Finding the biaxial strain in its plane that gives WS2 (single layer) a chosen band gap

This section finds the biaxial strain in its plane at which the band gap of WS2 (single layer) comes to 1.40 eV, within 0.02 eV, using calculations with LDA (VWN) in FLEUR MaX-R8.1. The calculations start from structures that had already been relaxed with r2SCAN. Calculations are available only at -0.75, 0, +0.75 and +1.5 %.

The calculation at 0 %, the first in the series, gives 1.78 eV.

Too high so far. A second run at +0.75 % is needed to see which way to go, and it gives 1.58 eV.

Drawing a straight line through the last two results puts the target near +1.43 %. The run is made at +1.5 %, the nearest available setting, and gives 1.40 eV.

Since the value is now within the tolerance, no further runs are needed. The search took three runs in all.